This section looks for a band gap of 1.726 eV, within 0.100 eV, among 17 crystals of space group Cm. We compute the band gap of each candidate separately, with PBEsol in SIESTA. Before these calculations, the structures were relaxed with a different method, r2SCAN. We already know the mean atomic mass of every candidate. The values are listed here.

```
candidate,mean atomic mass (u)
Ta3NbN5,78.42
MgSi2SnN4,31.90
Al3SbAsP,51.43
Cd2GeSnAsP3,73.00
TaNbAl2O8,37.98
AlGaIn4N6,53.34
Al2GaInSb4,90.69
Sc3B5N8,18.81
Ge5SnC6,46.16
InPtRuSb,133.18
Ba4Y2ScInSe10,93.15
Mg4ZnCd2O7,35.67
CaZrO3,35.86
TaMo2Si5Ge,65.10
Si10GeSn,39.35
Cu4SiSnTe6,97.21
MgGeO3,28.99
```

Earlier results for crystals of space group Cm show that those with a higher mean atomic mass mostly have a smaller band gap. This guides the choice of candidate.

The search begins with Ba4Y2ScInSe10, which gives a band gap of 1.475 eV. Since the result is too low, Al2GaInSb4 comes next. Its mean atomic mass of 90.69 u is lower. The calculation gives 0.400 eV. The result for Al2GaInSb4 moved away from the target. This goes against the rule of thumb. So the mean atomic mass is not all that counts. The search goes on. Since the result is too low, Al3SbAsP comes next. Its mean atomic mass of 51.43 u is lower. The calculation gives 0.806 eV. The value falls short of the target. A lower mean atomic mass is called for. MgGeO3 has 28.99 u and gives 0.227 eV. MgGeO3 does not follow the rule of thumb. Its result is further from the target. Other factors besides the mean atomic mass must matter. We go on. Since the result is too low, Sc3B5N8 comes next. Its mean atomic mass of 18.81 u is lower. The calculation gives 1.681 eV. This crystal meets the target of 1.726 eV. No more candidates need testing.